### Minimum direct gap of crystals that contain germanium: search for a target value

Among 11 crystals that contain germanium, one with a minimum direct gap of 0.709 eV, within 0.100 eV, was sought. Each candidate was calculated in turn with HSE06@PBE in GPAW. Relaxation of the structures had been done with r2SCAN, ahead of the calculations listed here. Each candidate's mean atomic mass, known beforehand, is given in the table below.

| candidate | structure | mean atomic mass (u) |
|---|---|---|
| SiGe | C2/c | 50.36 |
| GeSnO4 | R-3m | 42.56 |
| ZrSi4GeN8 | I-4 | 27.73 |
| GeSnTeSe | R3m | 99.48 |
| HgGeH2O4 | Pmc2_1 | 42.40 |
| Ge6Te5Se | Cm | 96.06 |
| GeO2 | P6_3/mmc | 34.88 |
| ZrSi2GeO8 | Imm2 | 29.00 |
| Cs3AuGe4 | Pmmn | 110.78 |
| CsGeCl3 | R3m | 62.38 |
| HfGe3O8 | P2/m | 43.70 |

The candidates were ordered using earlier results for crystals that contain germanium: in those, a higher mean atomic mass mostly meant a smaller minimum direct gap.

The calculation for ZrSi4GeN8, taken first, gave 3.820 eV. Being too high, the result pointed to a higher mean atomic mass. Ge6Te5Se (96.06 u) was calculated next and gave 1.012 eV. A linear estimate from the last two results pointed to a mean atomic mass of about 103.43 u. The nearest remaining candidate was GeSnTeSe (99.48 u), which gave 0.669 eV. This was the crystal that was sought, and the search stopped after three runs.